At which biaxial strain in the (001) plane does the strain normal to the plane of SnPbTeSe (P4/mmm) reach 0.8 %, within 0.1 %? This is determined here through MACE-MPA-0 calculations in MACE. Calculations are available only at the following settings: -3, -1.5, +1.5 and +3 %.

The first run, at −1.5 %, gives 0.4 %. At this stage the result is too low. It is known that a crystal that is stretched in a plane usually gets thinner across it. The search therefore moves to −3 %, where the value is 0.8 %. The target is thereby reached within the tolerance, which ends the search after a total of two runs.